We search for the biaxial strain in the (001) plane that brings the maximum zone-centre phonon frequency without LO shift of Si3Ge3N8 (Imm2) to 897.6 cm⁻¹, allowing 4.0 cm⁻¹, using LDA in the unnamed plane-wave code. The setting can take the values -1.5, 0, +1.5 and +3 %, and runs at intermediate settings are not possible.

Starting from 0 %, the calculation returns 924.4 cm⁻¹. Too high, but a single run does not tell us the direction. At -1.5 % the result is 949.0 cm⁻¹. From the last two runs, a linear estimate gives +1.6 %. At +1.5 %, the closest available setting, the result is 900.3 cm⁻¹. The result is close enough to 897.6 cm⁻¹, and no further runs are needed.